The task is to find the share of Si replaced by Sn at which Si3N4 (P6_3/m) has a density of 5.856 g/cm³, allowing a deviation of 0.050 g/cm³. To do so, we perform calculations with MS2 in VASP 6.6.1. The calculations can be carried out only at the following settings: 0, 16.7, 50, 83.3 and 100 %.

To begin with, we try 83.3 %, and the result is 5.747 g/cm³. The result falls short of the target. With only one point, the right direction is unknown, so a second calculation follows at 50 %. It gives 4.996 g/cm³.

We moved in the wrong direction, so the next setting is 100 %, on the other side. There we find 5.875 g/cm³. This lies within the tolerance, and we stop the search at this point.